The question is which strain along [1-100] under uniaxial stress brings the volume per atom of Sb2TeSe2 (R-3m) to 27.714 Å³, within 0.007 Å³. Calculations with PBE+D3(BJ) in VASP 6.6.1 answer it. Runs are possible only at -1.5, -1, -0.5 and 0 %.

Starting at 0 % yields 27.859 Å³. The value so far is too high. It is known that stretching a crystal usually gives it more volume. This points to -0.5 %. The run there gave 27.814 Å³. Fitting a straight line to the last two points puts the target at about -1.61 %. The run at -1.5 %, the nearest option, gives 27.715 Å³. The value falls inside the tolerance. The search took three runs in all.